At which strain along [100] under uniaxial stress would the density of Al3Ni2Pt (Fmm2) come to 7.896 g/cm³, within 0.005 g/cm³? This was determined by CHGNet 0.3.0 calculations in the chgnet package. Runs were possible only at the following settings: -2.4, -1.2, 0, +1.2 and +2.4 %.

At 0 %, the first run gave 7.950 g/cm³. At this point the result was too high. It is known that stretching a crystal usually lowers its density. The search therefore moved to +2.4 %, which gave 7.896 g/cm³. This was within the tolerance of the target, and the search ended after two runs.